The band gap of MgGaInO4 (R3m) should come to 2.10 eV, within 0.01 eV. The question is which biaxial strain in the (0001) plane achieves this, and revTPSS calculations in VASP 6.6.1 settle it. The calculations could be run only at -1.6, -0.8, 0, +0.8 and +1.6 %.

The search begins at 0 %, which gives 2.06 eV.

So far the value is too low. To learn which way to move, we also run at -1.6 %. That gives 2.14 eV.

A linear estimate from the last two runs puts the target near -0.80 %. We run at -0.8 %, the nearest setting. The result is 2.10 eV.

That counts as a match for 2.10 eV. The search stops after three runs.